**Identifying a crystal with a specified band gap among crystals of four elements**

This section searches 12 crystals of four elements for a band gap of 1.58 eV, with a tolerance of 0.20 eV. The band gap of each candidate is computed in turn with VASP at the mBJ level. All structures used here had previously been relaxed with LDA.

For all candidates the mean atomic mass is known in advance. The values are:

```
candidate,structure,mean atomic mass (u)
Li2TaNbO6,R3,38.4
Al2GaInO6,R3,33.5
Na2H2SeO,Pm,23.8
Na4SeSO8,F222,23.6
SiGeSnO6,P2,35.0
Mg4ZnCdO6,P2/m,30.9
Ba2ZrTiO6,Fm-3m,51.0
ZrHf2TiS8,P-42m,62.7
Cd2Sn2Se3S,R3m,91.4
Li2TaVO6,R3,34.2
ZrTiGe2O6,I4mm,38.0
Zr2HfTiO8,Pmm2,44.7
```

Earlier results for crystals of four elements show that those with a higher mean atomic mass mostly have a smaller band gap. This was used to guide the choice.

1. SiGeSnO6 is calculated first. Its band gap is 5.57 eV.
2. Since the value is too high, the next candidate should have a higher mean atomic mass. Cd2Sn2Se3S (91.4 u) is chosen and gives 0.44 eV.
3. The value is under the target. Next is ZrHf2TiS8, whose mean atomic mass is lower, at 62.7 u. The result is 1.19 eV.
4. A straight line through the last two results puts the target at a mean atomic mass of about 47.8 u. Of the candidates left, Zr2HfTiO8 comes nearest, with 44.7 u, and it gives 3.71 eV.
5. Too high a value calls for a higher mean atomic mass. The next candidate, Ba2ZrTiO6 with 51.0 u, gives 3.41 eV.

Based on the results and the rule used to guide the search, the crystal sought should have a mean atomic mass between 51.0 u and 62.7 u. None of the remaining candidates falls within these limits, so the search was stopped. The nearest value came from ZrHf2TiS8 (1.19 eV).